## Adjustment of biaxial strain in the (001) plane to reach a prescribed volume per atom for GdRu2Ge2 (I4/mmm)

At which biaxial strain in the (001) plane does the volume per atom of GdRu2Ge2 (I4/mmm) come to 18.509 Å³, within 0.020 Å³? This is answered by SevenNet-0 calculations carried out in SevenNet. The settings available for runs are limited to -1, -0.5, 0, +0.5 and +1 %.

A first run is made at 0 %, giving 18.321 Å³.

It is known that stretching a crystal usually gives it more volume. With the current value too low, +0.5 % was therefore chosen next, and 18.424 Å³ was obtained.

From a straight line through the last two results, the target is expected at about +0.91 %. The run at +1 %, the nearest possible, gives 18.522 Å³.

This result lies within the tolerance of the target value, so no further runs were made.